Task: tune the biaxial strain in the (10-10) plane until Be (hcp) has a strain normal to the plane of 0.144 %, within 0.040 %. All runs are PBE in VASP. The available settings are limited to -1.5, -0.75, +0.75 and +1.5 %, and the answer must be sought among these.

Starting point −1.5 %, result 0.381 %. With the value too high and knowing that a crystal that is stretched in a plane usually gets thinner across it, we step over to +0.75 %. That run gives −0.189 %.

Going by a linear estimate, about −0.56 %. The nearest setting is −0.75 %, giving 0.170 %. That is within the tolerance, so the search stops here after three runs.